Goal: an electron affinity of 4.546 eV for TiO2 (I4_1/amd), within 0.020 eV, by varying the thickness of a film with (110) faces. All runs use PBE in CP2K 2026.2. Runs are possible only at 4, 6.7, 9.3 and 12 Å.

Starting at 4 Å, the result is 4.171 eV. The first run used an end of the available range and gave a value below the target. Only settings on one side remain, so 6.7 Å is run next. It gives 4.349 eV. The last step moved toward the target without reaching it. At 9.3 Å, further on, the result is 4.498 eV. The last step went the right way but not far enough, so the next run is at 12 Å, further on. It gives 4.560 eV. That is close enough to 4.546 eV, and no further runs are made.